### Finding the biaxial strain in the (0001) plane that gives Mg4TeSeS2 (P3m1) the wanted mean nearest-neighbour distance

Here we search for the biaxial strain in the (0001) plane that gives Mg4TeSeS2 (P3m1) a mean nearest-neighbour distance of 2.521 Å, within 0.002 Å. Each run is a calculation with PBE in Quantum ESPRESSO 7.5. We can only run the calculations at the following settings: -4.5, -3, -1.5 and 0 %. Values in between are not available.

The first run, at 0 %, gives 2.531 Å.
The current result is too high. We can use what we know, namely that stretching a crystal usually moves its atoms apart, to pick -1.5 % as the next setting. It gives 2.520 Å.
That is close enough to the target of 2.521 Å, so the search stops here after two runs.
An interpolation between the runs puts the exact value of 2.521 Å at about -1.36 %.